Tuning the maximum zone-centre vibration frequency of AlN (rock salt) by share of Al replaced by Ga

The maximum zone-centre vibration frequency of AlN (rock salt) should come to 568.7 cm⁻¹, within 7.0 cm⁻¹. I search over the share of Al replaced by Ga, with PBEsol in VASP. I have no settings other than 0, 25, 50, 75 and 100 % to work with.

First run, at 50 %: 641.3 cm⁻¹.

That is above the target. I cannot yet tell the direction, so I run 25 % as well. Result: 675.8 cm⁻¹.

The last step moved away from the target. So I try 100 %, on the other side. Result: 566.7 cm⁻¹.

That meets the target of 568.7 cm⁻¹, and I end the search.

Interpolating between runs, I expect exactly 568.7 cm⁻¹ at about 98.7 %.